# Screening crystals with the half-Heusler structure by elastic constant C44

Question: which of 10 crystals with the half-Heusler structure has an elastic constant C44 of 73.7 GPa, within 3.0 GPa? The elastic constant C44 is calculated one candidate at a time with PBE in VASP.

From earlier calculations, the mean nearest-neighbour distance of each candidate is known:

```
candidate,mean nearest-neighbour distance (Å)
TiNiSb,2.58
YNiSb,2.76
AlCuPt,2.54
LiAgS,2.60
TiOsTe,2.67
AlInAu,2.76
RuMoSi,2.51
TaNiSi,2.45
CoMoSi,2.40
YPtSb,2.86
```

The choice of candidates follows a trend seen earlier for crystals with the half-Heusler structure. Those with a larger mean nearest-neighbour distance mostly have a lower elastic constant C44.

Run 1, YNiSb: 47.4 GPa. The result is too low. Moving to a smaller mean nearest-neighbour distance, TiNiSb at 2.58 Å gives 57.6 GPa. To bring the value up, AlCuPt is chosen for its smaller mean nearest-neighbour distance (2.54 Å). Result: 6.7 GPa. AlCuPt went the wrong way despite its mean nearest-neighbour distance, so the mean nearest-neighbour distance alone does not decide. Continuing. To bring the value up, CoMoSi is chosen for its smaller mean nearest-neighbour distance (2.40 Å). Result: 85.0 GPa. Linear estimate: target near mean nearest-neighbour distance 2.42 Å. TaNiSi, at 2.45 Å, is closest among those left and gives 74.3 GPa. This crystal meets the target within the tolerance. The search stops here.